For WMo3Te4S4 (Pm), the strain normal to the plane depends on the biaxial strain in the (001) plane. The aim is to find the setting that gives -1.41 % within a tolerance of 0.10 %, and rev-vdW-DF2 calculations in VASP are used for this. The settings at which a calculation may be performed are restricted to -3, -1.5, +1.5 and +3 %.

A first run is made at -1.5 %, and a value of 0.72 % is obtained. It is known that a crystal that is stretched in a plane usually gets thinner across it. With the current value too high, the setting is therefore moved to +3 %, and -1.41 % is obtained. Since this lies within the tolerance, no further run is needed.